**Finding the right share of Pt replaced by Ag for a chosen density of states near the Fermi level in Pt (fcc)**

The question here is which share of Pt replaced by Ag brings the density of states near the Fermi level of Pt (fcc) to 0.55 states/eV per atom, within 0.08 states/eV per atom. We answer it with PBEsol calculations in VASP. Only 0, 25, 50, 75 and 100 % are available as settings for the runs.

We start at 0 % and get 1.49 states/eV per atom. The opening run sat at one end of the range of settings, and its value was too high. With only one direction left to explore, we move to 50 %, which produces 0.71 states/eV per atom. This is closer, but not there yet. The next run goes further, to 75 %, and gives 0.33 states/eV per atom. Neither 50 % nor 75 % works. These neighbouring settings give results on either side of the target of 0.55 states/eV per atom, but both fall outside the tolerance. The best we can do is 50 %, which gives 0.71 states/eV per atom, while a straight line between the two results crosses the target at about 61 %.

The table below lists every run described above, in the order in which they were made.

| share replaced (%) | DOS within 0.4 eV of the Fermi level (states/eV per atom) |
|---|---|
| 0 | 1.49 |
| 50 | 0.71 |
| 75 | 0.33 |